For Si (diamond), the question is which thickness of a hydrogen-capped film with (111) faces gives a minimum direct gap of 2.05 eV within 0.02 eV. It is answered with rSCAN calculations, run in VASP. Before these calculations, the structures were relaxed with PBEsol. Runs are possible at 6.3, 9.4, 12.5 and 15.7 Å, and not at any setting in between.

A first run is made at 9.4 Å. It gives 2.13 eV. This is too high. With only one run, the direction is not yet known, so a second run is made at 15.7 Å. It gives 1.99 eV. The target lies between the results at 9.4 Å and 15.7 Å, so the next run is at 12.5 Å, between them. It gives 2.04 eV. This is within the tolerance of the target, so the search ends after three runs.